Tuning the density of ZrHfAl4C5 (R3m) by biaxial strain in the (0001) plane

At what biaxial strain in the (0001) plane would the density of ZrHfAl4C5 (R3m) reach 5.696 g/cm³, within 0.010 g/cm³? Calculations with PBEsol in VASP 6.6.1 were used to find out. Only a fixed set of settings was available for the simulations: -3, -2, -1 and 0 %.

The first run, at 0 %, gave 5.602 g/cm³. The value so far was too low. Since stretching a crystal usually lowers its density, the next run used -1 %, which gave 5.690 g/cm³. This settled it: -1 % gave 5.690 g/cm³, meeting the target of 5.696 g/cm³ after two runs.